# Search over biaxial strain in the (100) plane for the minimum direct gap of Ga2SeS2 (Imm2)

Search over biaxial strain in the (100) plane for Ga2SeS2 (Imm2). Target minimum direct gap: 0.62 eV ± 0.01 eV. Method PBE, program GPAW 26.7.0. Only -1.2, 0, +1.2 and +2.4 % are open for calculation.

The starting run, at +2.4 %, yields 0.55 eV.

Starting at an end of the range gave a value that was too low. That leaves settings on one side only. The next run uses 0 % and gives 0.63 eV.

Close enough to the target of 0.62 eV. Search finished.

For exactly 0.62 eV, interpolation gives about +0.30 %.